Matching a target density of states near the Fermi level within a set of crystals that contain mercury

We have 10 crystals that contain mercury. We want one whose density of states near the Fermi level is 0.810 states/eV per atom, give or take 0.009 states/eV per atom. The density of states near the Fermi level comes from TPSS calculations in VASP 6.6.1, one crystal after another. Before these calculations, the structures had been relaxed with PBEsol. Each candidate has a known mean atomic mass, as follows:

```
candidate           mean atomic mass (u)
Hg2TeS (Ima2)                      140.2
Hg2AsF (P3m1)                      123.8
Hg2AsCl (P3m1)                     127.9
MnHg2Sn2 (Fmmm)                    138.7
ZrHg3 (Cu3Au type)                 173.2
Hg2SnTeSe2 (Immm)                  134.2
Hg2AsI (P3m1)                      150.8
Hg2TeS (R-3m)                      140.2
CoHgO2 (R3m)                        72.9
Hg2AsBr (P3m1)                     139.0
```

Earlier results for crystals that contain mercury show that a higher mean atomic mass mostly goes with a higher density of states near the Fermi level. This guides the choice.

The first candidate is Hg2TeS (Ima2). Its density of states near the Fermi level comes out at 0.363 states/eV per atom.

Too low. We move to a higher mean atomic mass and pick ZrHg3, whose mean atomic mass is 173.2 u. This gives 0.816 states/eV per atom.

So this is the crystal we were looking for.